Which of 8 crystals of space group Im-3m that contain silver has a density of 8.320 g/cm³, within 0.100 g/cm³? The density is calculated with PET-MAD-S 1.6 in UPET 0.3.1, one candidate at a time.

For all candidates the mean atomic mass is known in advance, as listed here.

| candidate | mean atomic mass (u) |
|---|---|
| Mg3ScAg4 | 68.67 |
| Mg4Ag3Au | 77.22 |
| Mg4AgAu3 | 99.50 |
| NbAg7 | 106.00 |
| Lu3ScAg4 | 125.17 |
| ScZn3Ag4 | 84.07 |
| MgSc3Ag4 | 73.83 |
| ScCd3Ag4 | 101.71 |

Earlier results for crystals of space group Im-3m that contain silver show that those with a higher mean atomic mass mostly have a higher density. This guides the choice of candidates.

The search begins with Lu3ScAg4. Its density is calculated as 9.670 g/cm³. The result exceeds the target, so the search turns to a lower mean atomic mass. With NbAg7, whose mean atomic mass is 106.00 u, the value is 10.021 g/cm³. The result for NbAg7 does not follow the rule of thumb and lies further from the target. Factors other than the mean atomic mass must matter, so the search is continued. Since the result is too high, ScZn3Ag4 is chosen next for its lower mean atomic mass of 84.07 u. The result is 8.304 g/cm³. This matches the target of 8.320 g/cm³ within the tolerance, so the search is complete.